**Identification of a crystal with a given band gap among crystals that contain mercury**

This section searches 8 crystals that contain mercury for a band gap of 0.95 eV within 0.10 eV, calculating one candidate at a time with mBJ in VASP. Structural relaxation preceded the calculations and was carried out with PBEsol. The mean atomic mass of each candidate is already known and is listed in the following table.

| candidate | structure | mean atomic mass (u) |
|---|---|---|
| ZnHg3Te4 | P-43m | 147.19 |
| Rb2HgSnTe4 | I-42m | 125.08 |
| Hf2ZnHgO6 | R32 | 71.89 |
| GaInHgTe4 | I-4 | 127.93 |
| Zn2Cd3Hg5Te10 | P1 | 137.35 |
| Hf2ZnHgO6 | R3 | 71.89 |
| RbK3Hg2O4 | Amm2 | 66.79 |
| Hg2TeSe | P-4m2 | 151.94 |

In earlier results for crystals that contain mercury, the mean atomic mass and the band gap mostly move in opposite directions, a higher mean atomic mass corresponding to a smaller band gap. This trend directs the search.

The search begins with Hf2ZnHgO6 (R3). Its band gap is 3.15 eV. The result exceeds the target. The next candidate is therefore GaInHgTe4, whose mean atomic mass is higher at 127.93 u. Its result is 1.31 eV. A straight line through the two latest results reaches the target at a mean atomic mass near 138.89 u. With 137.35 u, Zn2Cd3Hg5Te10 is the nearest remaining candidate and gives 0.89 eV. Since this crystal matches the target of 0.95 eV, the search concludes with it.